To find the biaxial strain in the (0001) plane at which ZrHfSe2S2 (P3m1) has an effective hole mass of 0.371 mₑ (within 0.010 mₑ), I ran a series of GLLB-SC calculations in GPAW 26.7.0. Before these calculations, the structures were relaxed with a different method, PBE+D3(BJ). Runs are possible at -1.2, 0, +1.2 and +2.4 % and at no other settings.

At 0 %, the calculation gives 0.396 mₑ. The value is above the target. Since one point does not indicate the direction, I tried +2.4 % next, which gave 0.626 mₑ. Since the previous step went the wrong way, -1.2 % was tried next and gave 0.326 mₑ. The search ends without a suitable setting. The target of 0.371 mₑ lies between the results for -1.2 % and 0 %, which are neighbouring settings, but neither result falls within the tolerance. The closer of the two is 0 %, with 0.396 mₑ. A linear interpolation between the two results reaches the target at roughly -0.4 %.

All of the runs discussed so far are collected in the following table, in the sequence in which they were performed.

| strain (%) | hole mass (mₑ) |
|---|---|
| 0 | 0.396 |
| 2.4 | 0.626 |
| -1.2 | 0.326 |